The task in this entry is to find, among 12 crystals that contain chlorine, one whose formation energy is -0.25 eV/atom within 0.06 eV/atom. Each candidate is calculated separately with rVV10 in the unnamed plane-wave code. For each candidate, the table gives its volume per atom from earlier calculations.

<table>
<tr><th>candidate</th><th>structure</th><th>volume per atom (Å³)</th></tr>
<tr><td>NiH12C12N2Cl4</td><td>P-1</td><td>11.24</td></tr>
<tr><td>PtIClO8</td><td>R3</td><td>14.81</td></tr>
<tr><td>ZrCu2Cl6</td><td>R-3</td><td>23.21</td></tr>
<tr><td>Ga2NCl</td><td>P-6m2</td><td>20.59</td></tr>
<tr><td>C8NCl4</td><td>P-1</td><td>15.62</td></tr>
<tr><td>H5C9SClO</td><td>P-1</td><td>10.95</td></tr>
<tr><td>Sc2CCl2</td><td>P-3m1</td><td>18.28</td></tr>
<tr><td>TiPbCl6</td><td>Pmma</td><td>26.67</td></tr>
<tr><td>NiIClO8</td><td>R3</td><td>14.19</td></tr>
<tr><td>HCCl2</td><td>P2_1/c</td><td>16.90</td></tr>
<tr><td>MnCoBr2Cl2</td><td>C2/m</td><td>24.10</td></tr>
<tr><td>Cu2GeCl6</td><td>R-3</td><td>21.98</td></tr>
</table>

The choice is guided by a trend seen earlier for crystals that contain chlorine. Where the volume per atom is larger, the formation energy is mostly lower.

1. Beginning with MnCoBr2Cl2, I get -0.88 eV/atom.
2. That is too low, so I turn to a crystal with a smaller volume per atom: Sc2CCl2, whose volume per atom is 18.28 Å³. It gives -1.73 eV/atom.
3. The result for Sc2CCl2 moved away from the target, against the rule of thumb, so volume per atom is not all that counts. I continue the search. Since the result lies below the target, I choose a candidate with a smaller volume per atom. It is H5C9SClO (10.95 Å³), and the result is -0.20 eV/atom.

With this result the crystal matches the target, and I stop.